The question to be answered is at which share of Se replaced by S the film height of GeSnSe4 (single layer) reaches 2.905 Å, within 0.010 Å. It is answered by calculations with PBEsol in VASP 6.6.1. It is assumed that runs are possible at 0, 37.5, 50, 87.5 and 100 % and at no other settings.

First, the calculation is carried out at 0 %. The result is 3.124 Å. The first run was made at the extreme setting, and the value obtained is too high. Only settings on one side remain, so 37.5 % is taken next. It gives 3.118 Å. The last step went in the right direction but not far enough, so the setting is moved further, to 87.5 %. This gives 3.017 Å. The target has been approached but not reached. Continuing in the same direction, 100 % is chosen, and 2.901 Å is obtained. This is within the tolerance, and the search is ended.